Using VASP and LDA, we sought the biaxial strain in the (11-20) plane at which the volume per atom of Nb5N6 (P6_3/mcm) comes to 10.96 Å³, with a tolerance of 0.03 Å³. We can run at -1.5, 0, +1.5 and +3 % and at no other setting.

At 0 %, the starting value is 10.73 Å³.

The current value is too low. Stretching a crystal usually gives it more volume, so +1.5 % is the next choice, and it gives 10.95 Å³. That is within tolerance, so no further run is needed. The search took two runs.